We search 11 crystals that contain gallium for one with a formation energy of −0.4259 eV/atom, within 0.0500 eV/atom. Each candidate is calculated separately with PBEsol in the unnamed code. The table lists the mean nearest-neighbour distance of each candidate from earlier calculations.

| candidate | structure | mean nearest-neighbour distance (Å) |
|---|---|---|
| Al2GaIn | Pm | 2.80 |
| Ga2GeTe4 | I-4m2 | 2.79 |
| Al2GaIn3N6 | Cm | 1.96 |
| Sc3Ga2N5 | Immm | 2.15 |
| Al3GaAs2P2 | Pm | 2.39 |
| Ga6SbP5 | P3m1 | 2.38 |
| GaB2SbP2 | P3m1 | 2.11 |
| Ba2TaGaO6 | P4/mmm | 2.13 |
| Ga4SbAsP2 | Cm | 2.40 |
| AlGa3P4 | R3m | 2.36 |
| AlGa3SbAs3 | Pmm2 | 2.48 |

We use a trend from earlier results for crystals that contain gallium: where the mean nearest-neighbour distance is larger, the formation energy is mostly higher. The first candidate is Ga6SbP5. Its formation energy comes out as −0.3047 eV/atom. The value is above the target. We move to a smaller mean nearest-neighbour distance and try AlGa3P4 (2.36 Å), which gives −0.4509 eV/atom. That matches −0.4259 eV/atom. The search ends after two runs.